Dependence of the volume per atom of BN (zinc blende) on pressure

The target is a volume per atom of 5.87 Å³ for BN (zinc blende), within 0.01 Å³. The corresponding pressure is located by a sequence of r2SCAN calculations in VASP. The available runs are restricted to 0, 2, 4, 6 and 8 GPa, and no intermediate settings can be computed.

Starting at 0 GPa, the calculation returns 5.90 Å³.
The current value is too high. It is known that pressure lowers the volume per atom. The search therefore moves to 4 GPa, which yields 5.84 Å³.
A linear estimate from the last two runs gives about 2.0 GPa. Since 2 GPa is the nearest available setting, it is used next, yielding 5.87 Å³.
With this result inside the tolerance, the search ends.